Adjusting biaxial strain in the (0001) plane to set the volume per atom of Nb3Te4 (P6_3/m)

The aim is to find the biaxial strain in the (0001) plane at which the volume per atom of Nb3Te4 (P6_3/m) equals 26.81 Å³ to within 0.02 Å³. Calculations were performed with SevenNet-l3i5 in SevenNet. Within this data set, the setting takes the values 0, +0.5, +1 and +1.5 % only.

At 0 %, the first calculation yields 26.49 Å³.

The result is too low. The side of the next step is fixed by the fact that stretching a crystal usually gives it more volume, and the run at +0.5 % gave 26.65 Å³.

From a straight line through the previous two runs, the target is expected at about +1.00 %. The next run was therefore made at +1 % and gives 26.81 Å³.

The result agrees with the target of 26.81 Å³ within the tolerance, so no further runs were made.